We vary the strain along [001] under uniaxial stress for AlRu (CsCl type). The goal is a volume per atom of 12.890 Å³, within 0.010 Å³. The calculations use LDA in SIESTA. The calculations can be done only at -4.5, -3, -1.5 and 0 %.

The first run is at 0 %. It gives 12.960 Å³.

So far the result is too high. Since stretching a crystal usually gives it more volume, we move to −3 %. The result is 12.827 Å³.

A linear estimate from the last two runs points to about −1.6 %. We take the nearest setting, −1.5 %. The result is 12.887 Å³.

The result agrees with 12.890 Å³ within the tolerance. The search ends after three runs.

Every run from this section appears in the following table. The rows follow the order of the runs.

| strain (%) | volume per atom (Å³) |
|---|---|
| 0 | 12.960 |
| −3 | 12.827 |
| −1.5 | 12.887 |